The aim is to establish, by PBEsol calculations in VASP 6.6.1, the biaxial strain in the (0001) plane at which the band gap of ScGaO3 (P6_3/mmc) equals 2.750 eV to within 0.006 eV. Only the settings -1, 0, +1 and +2 % are available for calculation.

The first run, at +1 %, gives 2.786 eV.

Too high, and the direction is not yet known, so a second point was taken at 0 %, giving 2.826 eV.

A straight line through the last two runs reaches the target at about +1.9 %. The nearest available setting is +2 %, which gives 2.750 eV.

The result is within tolerance of the target of 2.750 eV, and the search closes here.